Using SevenNet-l3i5 in SevenNet, we look for the biaxial strain in the (0001) plane at which the density of In3P2N (P3m1) equals 5.328 g/cm³ to within 0.010 g/cm³. Keep in mind that calculations are available only at -1.6, -0.8, 0, +0.8 and +1.6 %, so the answer has to be one of these settings.

A first run at 0 % gives 5.209 g/cm³. So far the result is too low. Recall that stretching a crystal usually lowers its density. Following that, we try -1.6 % next and obtain 5.324 g/cm³. That is within the tolerance, which ends the search after two runs.